The question is simple: for which strain along [010] under uniaxial stress does the band gap of Si3SnO8 (C2/m) come to 3.042 eV, within a margin of 0.020 eV? Calculations with PBE in Quantum ESPRESSO supply the answer. Only certain settings are open to the calculations here, namely -2, -1, 0, +1 and +2 %.

Starting at 0 %, we obtain 3.106 eV.
Too high, then. Since one result says nothing about the direction of change, a further run follows at +2 %, producing 2.890 eV.
If the last two results are joined by a straight line, the target lies at about +0.6 %. The nearest setting available, +1 %, gives 2.997 eV.
The search ends without a match. The target of 3.042 eV lies between the results for 0 % and +1 %, which are neighbouring settings, but neither comes within the tolerance. The closer of the two is +1 %, at 2.997 eV, and a straight line between the two results would reach the target at about +0.6 %.

Here, for completeness, are all the calculations in the order they were done.

```
strain (%)  band gap (eV)
0                   3.106
2                   2.890
1                   2.997
```